We next determine the biaxial strain in the (111) plane that gives ZnO (zinc blende) a band gap of 1.689 eV, within 0.002 eV, through a series of G0W0@PBE calculations in VASP. All structures were taken from an earlier relaxation with PBE. Runs are available at -2, -1, 0, +1 and +2 % and at no other settings.

Our first calculation was done at 0 %. It yields 1.672 eV. The result is below the target, but from one run the direction to take is unclear. A run at -1 % gives 1.689 eV. This is close enough to 1.689 eV to satisfy the tolerance, and the search stops at this point.